## Searching crystals that contain scandium for a target density of states near the Fermi level

Here the task is to find, among 10 crystals that contain scandium, a crystal with a density of states near the Fermi level of 0.13 states/eV per atom, within 0.02 states/eV per atom. The density of states near the Fermi level is calculated in GPAW 26.7.0 with LDA, candidate by candidate. Before these calculations, the structures were relaxed with r2SCAN. The mean atomic mass of each candidate is already known and is listed below.

\begin{tabular}{lr}
\hline
candidate & mean atomic mass (u) \\
\hline
ScP2S4Br (P4/mmm) & 39.38 \\
ScZn (CsCl type) & 55.17 \\
Mg2ScPO2 (I4/mmm) & 26.09 \\
ScGaPt2 (Heusler) & 126.21 \\
YScAl2As4 (I4/mmm) & 60.94 \\
ScInPt2 (Heusler) & 137.48 \\
ScAgSi (P-62m) & 60.30 \\
Sc5GeTe4 (I4/m) & 80.78 \\
ScP2S4Cl (P4/mmm) & 33.82 \\
ScTaSnAs (Pmmn) & 104.88 \\
\hline
\end{tabular}

Previous results for crystals that contain scandium show mean atomic mass and density of states near the Fermi level rising mostly together, those with a higher mean atomic mass having a higher density of states near the Fermi level. This guides the selection. The search starts with ScP2S4Br, which gives 0.29 states/eV per atom. The result is too high. The next candidate therefore has a lower mean atomic mass: Mg2ScPO2, at 26.09 u, which gives 0.02 states/eV per atom. A linear estimate from the last two results places the target near a mean atomic mass of 31.50 u. The closest remaining candidate is ScP2S4Cl, at 33.82 u, which yields 0.29 states/eV per atom. After three runs, the search closes without a crystal of the required kind. The rule applied throughout, together with the values obtained, points to a mean atomic mass between 26.09 u and 33.82 u, yet no remaining candidate lies in that range. Of the computed crystals, Mg2ScPO2 comes nearest, with 0.02 states/eV per atom.